## Finding the share of Hf replaced by Zr that gives HfO2 (P4_2/nmc) a chosen lattice parameter a

The task here is to find the share of Hf replaced by Zr at which the lattice parameter a of HfO2 (P4_2/nmc) comes to 3.5822 Å, within 0.0020 Å. We answer it by calculation with r2SCAN in VASP 6.6.1. Calculations are available only at the following settings: 0, 25, 50, 75 and 100 %.

The search starts at 0 %, where the calculation gives 3.5611 Å. Because the opening run used a setting at the end of the range and fell short, every remaining candidate lies on a single side of it. We take 50 % next and obtain 3.5825 Å. This is close enough to the target, and no further run is needed. An interpolation between the runs places the exact value of 3.5822 Å at about 49.3 %.